# Finding the biaxial strain in the (001) plane that gives ZnS (zinc blende) a chosen minimum direct gap

The question is which biaxial strain in the (001) plane gives ZnS (zinc blende) a minimum direct gap of 2.100 eV, with a tolerance of 0.002 eV. Runs with PBEsol in Quantum ESPRESSO settle it. The calculations cover only the settings -0.8, 0, +0.8 and +1.6 %.

The first run, at +0.8 %, gives 2.027 eV. The result lies below the target. Since a single run does not show the direction, we try 0 % next and obtain 2.095 eV. We continue in the same direction, since the last step does not go far enough, and run at −0.8 %. This gives 2.099 eV. Here the result reaches the target of 2.100 eV within the tolerance, and the search ends.